Which share of Ga replaced by Ge gives GaSb (wurtzite) the wanted lattice parameter a?

Here I looked for the share of Ga replaced by Ge that gives GaSb (wurtzite) a lattice parameter a of 4.294 Å, allowing a deviation of 0.002 Å. All runs used LDA in CP2K. One thing to be aware of is that the setting cannot be varied freely. Runs are possible at 0, 5.56, 12.5 and 25 % and at no other values.

At 12.5 %, the starting point, the result is 4.299 Å. The value is too high, but a single run cannot show which way the setting should change. A second run at 25 % gives 4.355 Å. The value moved away from the target, so I went the other way, to 5.56 %, which gives 4.295 Å. That is within the tolerance, so the search stops here.